Calculations with PET-MAD-S 1.6, carried out in UPET 0.3.1, were used to determine the pressure at which the lattice parameter a of InP (zinc blende) equals 5.754 Å within 0.008 Å. Results exist for the settings 0, 2, 4 and 6 GPa only. Intermediate settings were not computed.

At 0 GPa, the initial calculation yields 5.904 Å. As pressure usually shortens the lattice parameters, and the value obtained so far was too high, the search continued with 4 GPa. The result was 5.797 Å. On a straight line through the last two results, the target lies at approximately 5.6 GPa. At 6 GPa, the closest available setting, the value is 5.752 Å. This is within the tolerance, and the search ends here.